Here we search among 8 crystals that contain aluminium for a crystal with a formation energy of -0.2428 eV/atom, give or take 0.0200 eV/atom. Each candidate is calculated separately with r2SCAN in the unnamed code. Before we start, it helps to look at what earlier calculations tell us. The following table gives the mean nearest-neighbour distance for each candidate.

| candidate | mean nearest-neighbour distance (Å) |
|---|---|
| AlIn2AsP2 (P3m1) | 2.479 |
| Al3As2P (P3m1) | 2.413 |
| AlIn2Sb3 (P3m1) | 2.751 |
| AlPt3 (I4/mcm) | 2.598 |
| V3Al2WC2 (P3m1) | 2.202 |
| TaAl6W (Cmmm) | 2.695 |
| TaAl2N3O (Immm) | 1.845 |
| AlAu (P2_1/m) | 2.600 |

Earlier results for crystals that contain aluminium show that those with a larger mean nearest-neighbour distance mostly have a higher formation energy as well, and we can use this to guide our choice.

We begin with Al3As2P, whose formation energy comes out as -0.6645 eV/atom. This is too low, so we next try a crystal with a larger mean nearest-neighbour distance: TaAl6W, whose mean nearest-neighbour distance is 2.695 Å. It gives -0.2548 eV/atom. With this result we have found the crystal we were after, and no further calculations are needed. In total, the search for -0.2428 eV/atom took two runs.